Question: which strain along [100] under uniaxial stress gives Fe2Ni9Pt (Cmmm) a density of 10.604 g/cm³, within 0.007 g/cm³? It is answered by runs with PBEsol in VASP. Runs can be done only at -1.6, -0.8, 0, +0.8 and +1.6 %.

The first run, at 0 %, gives 10.535 g/cm³. So far the result is too low, and stretching a crystal usually lowers its density. This points to −0.8 % as the next setting. It gives 10.569 g/cm³. Drawing a straight line through the last two results puts the target at about −1.62 %, so −1.6 % is run next and gives 10.604 g/cm³. Since this lies within the tolerance of the target value, no further runs are needed.